### Selecting from crystals that contain antimony by volume per atom

The aim is to find, among 11 crystals that contain antimony, a crystal whose volume per atom is 22.927 Å³ to within 0.600 Å³. The volume per atom was computed with PBEsol in VASP, one candidate at a time. For all candidates, the mean atomic mass is already known. The values are given in the following table.

| candidate | mean atomic mass (u) |
|---|---|
| In3TlBi2Sb2 (Cm) | 151.29 |
| NaSbTeSe (P3m1) | 87.83 |
| B5SbP2N2 (R3m) | 26.58 |
| Al3In2Sb2N3 (Cm) | 59.61 |
| TiGaSb (Fdd2) | 79.78 |
| Ag3Sb (Pmm2) | 111.34 |
| Sc4Sb3P (Pm-3m) | 72.01 |
| GaInSbP (I2_12_12_1) | 84.32 |
| Al5InSb6 (Pm) | 81.69 |
| Al2Ga5InSb2P6 (Pm) | 59.17 |
| AgSb (WC type) | 114.81 |

Earlier results for crystals that contain antimony show that those with a higher mean atomic mass mostly have a larger volume per atom. We use this to guide the choice of candidates. The search begins with Al5InSb6. Its volume per atom is 30.135 Å³. This is too high, so the next candidate should have a lower mean atomic mass. We chose Al2Ga5InSb2P6, with a mean atomic mass of 59.17 u, which gives 22.765 Å³. This crystal therefore meets the requirement, and no further candidates need to be calculated.